The surface energy of films that contain indium: locating a chosen value

One at a time, 11 films that contain indium are calculated with SevenNet-0 in SevenNet 0.13.0 until one shows a surface energy of 0.280 J/m², within 0.030 J/m².

For each candidate, earlier calculations give the mean nearest-neighbour distance shown in the table.

```
candidate,crystal structure,film,mean nearest-neighbour distance (Å)
InCuO2(11-20),R3m,3.4 Å,1.9632
ScZnInO4(11-20),R3m,6.8 Å,1.9986
Al2GaInN4(010),Cm,4.8 Å,1.8805
In4CuAg(100),I422,6.8 Å,2.7699
Al2GaIn2P5(11-20),R3m,6.0 Å,2.3892
ScAl2InO6(010),P2_1/c,5.1 Å,1.7970
ZnInNiSb(11-20),P3m1,6.4 Å,2.5349
In2Ge2O7(110),C2/m,10.6 Å,1.8456
InBi(110),zinc blende,14.5 Å,2.9227
In6Sb2AsP3(010),Cm,13.0 Å,2.6289
InCuSe2(110),I-42d,4.1 Å,2.4438
```

The choice is guided by earlier results for films that contain indium: in these, a larger mean nearest-neighbour distance mostly comes with a lower surface energy.

First comes ScZnInO4(11-20), with a surface energy of 0.952 J/m². Next, because the value is too high, comes In6Sb2AsP3(010), whose mean nearest-neighbour distance of 2.6289 Å is larger. Its result is 0.316 J/m². By a linear estimate from the last two results, the target corresponds to a mean nearest-neighbour distance of about 2.6646 Å. The closest remaining candidate, In4CuAg(100) at 2.7699 Å, gives 0.386 J/m². Here the rule of thumb fails: In4CuAg(100) moved the result away from the target, and the mean nearest-neighbour distance is clearly not all that counts. The search proceeds. Since the result is too high, the next candidate has a larger mean nearest-neighbour distance. This is InBi(110), at 2.9227 Å, and it gives 0.297 J/m². The crystal thus meets the target within the tolerance, and the search ended.